The share of Ca replaced by La required for a given volume per atom of Sr3Ca4 (Cm)

The question considered here is at which share of Ca replaced by La the volume per atom of Sr3Ca4 (Cm) reaches 45.05 Å³, to within 0.20 Å³. It is answered by calculations with PBEsol in Quantum ESPRESSO. It should be understood that results can be obtained solely at 0, 37.5, 62.5, 87.5 and 100 %.

A first calculation at 87.5 % yields 40.59 Å³. As the result is too low and its dependence on the setting is not yet known, a second run is carried out at 100 %. The value obtained is 40.35 Å³.

As the previous change moved the result away from the target, the search turns to the other side, to 37.5 %. The value there is 43.47 Å³. A straight line through the last two runs reaches the target at about 6 %. The nearest available setting is 0 %, which gives 45.19 Å³. The deviation from the target is within the tolerance, and the search ends here.